# Search for a target minimum direct gap among crystals that contain silicon

The search looks among 11 crystals that contain silicon for one with a minimum direct gap of 1.4 eV, within 0.2 eV. Candidates are calculated one by one with revTPSS in VASP. Structures used here come from an earlier relaxation with r2SCAN.

For each candidate, the mean atomic mass is known in advance:

| candidate | mean atomic mass (u) |
|---|---|
| Si2GeSnO8 (P3) | 31.3 |
| MgCu2SiSe4 (Pmn2_1) | 61.9 |
| ZrSiO4 (P2) | 30.6 |
| ZrSiO4 (P321) | 30.6 |
| Si3GeSeN4O (P1) | 30.8 |
| SiO2 (rutile) | 20.0 |
| Si3Ge2Sn (P3m1) | 58.0 |
| SiSn5C6 (P31m) | 57.8 |
| Zn2SiH2O5 (Imm2) | 24.1 |
| Si3As3N (P6_3/m) | 46.1 |
| Si2GePbO8 (P3) | 38.7 |

Earlier results for crystals that contain silicon show that those with a higher mean atomic mass mostly have a smaller minimum direct gap. This trend guided the choice of candidates. The search starts with Zn2SiH2O5, which gives 3.6 eV. The target lies below this value, so Si2GePbO8, at a higher mean atomic mass of 38.7 u, is calculated next: 2.2 eV. A straight line through the last two points suggests a mean atomic mass of about 47.0 u, so Si3As3N, with 46.1 u, is next. It gives 1.3 eV. This is the crystal that was looked for, and the search ends.